A target transverse speed of sound among crystals that contain zinc

Target: a transverse speed of sound of 2.186 km/s, within 0.060 km/s, among 12 crystals that contain zinc. Candidates were calculated one by one with PET-OMat-S in UPET 0.3.1. Earlier calculations give the volume per atom of each candidate:

| candidate | volume per atom (Å³) |
|---|---|
| Zn7Te5Se2 (R3m) | 27.856 |
| Zn3Ag3Sn2 (Pmm2) | 19.552 |
| MgZn2HgS4 (P3m1) | 22.547 |
| Zn2Re2O7 (Fd-3m) | 11.918 |
| ZnSnN2 (P3m1) | 14.050 |
| MgZnCd2Te3S (P1) | 31.177 |
| Nb2ZnCdO7 (C2) | 15.167 |
| ZnSnS2 (R-3m) | 20.622 |
| MgZn2Se2S (Cmc2_1) | 23.489 |
| Zn3SiGe2C3S3 (P31m) | 15.129 |
| Zn4Te2SeS (C2) | 25.587 |
| MgZn3Cd2O6 (P3m1) | 13.825 |

Earlier results for crystals that contain zinc suggest that the transverse speed of sound is mostly lower where the volume per atom is larger, and the search uses this as a guide.

We began with Zn7Te5Se2, which gives 2.005 km/s. Since the value falls short, we chose Zn4Te2SeS, with a smaller volume per atom of 25.587 Å³, and obtained 2.198 km/s. This is the crystal sought, so the search ends here.